## Finding the biaxial strain in the (100) plane at which ZrSiO4 (I4_1/a) reaches a set volume per atom

At which biaxial strain in the (100) plane does the volume per atom of ZrSiO4 (I4_1/a) reach 9.938 Å³, within 0.020 Å³? I answer this with PET-OMAD-S calculations in UPET. The workflow only runs at a fixed set of settings, so I can choose among -2, -1, 0, +1 and +2 % and no other values.

Starting at 0 %, I get 9.774 Å³. At this point the result was too low. It is known that stretching a crystal usually gives it more volume, so the next run used +1 % and gave 9.890 Å³. Still short of the target, I go further in the same direction, to +2 %, which gives 10.006 Å³. Neither +1 % nor +2 % is close enough, although the target of 9.938 Å³ lies between their results and no setting sits between them. The better of the two is +1 % at 9.890 Å³. Drawing a straight line between the two results, I estimate about +1.4 %.